# The mean nearest-neighbour distance across crystals of three elements: locating a target value

We search 15 crystals of three elements for one with a mean nearest-neighbour distance of 2.221 Å within 0.030 Å, calculating mean nearest-neighbour distance with SevenNet-l3i5+D3(BJ) in SevenNet for one candidate at a time. Known values of mean atomic mass for all candidates are as follows.

```
candidate,structure,mean atomic mass (u)
SrHfO3,cubic perovskite,62.82
HfPdSi,Pnma,104.33
TeCO,R3m,51.87
BeIBr,Ima2,71.94
Sc4GaN5,R-3m,31.96
Re3Se4Cl,P-1,113.75
Al2SbP,R3m,51.67
ZnGeO3,R3c,37.20
ZnHgS2,R3m,82.52
ScIn3N4,P3m1,55.68
LiInSe2,Pna2_1,69.93
MgSn5O6,Pmm2,59.49
YScO3,Pnma,36.37
HgCdSe2,P6_3mc,117.74
YNbO4,P-4m2,40.97
```

The selection is guided by earlier results for crystals of three elements: in these, mean atomic mass and mean nearest-neighbour distance mostly increase together.

Starting with ZnGeO3, the mean nearest-neighbour distance is 1.910 Å.

The value falls short of the target. SrHfO3, whose mean atomic mass is higher at 62.82 u, is calculated next. It gives 2.230 Å.

With this result, the crystal matching the target of 2.221 Å is found.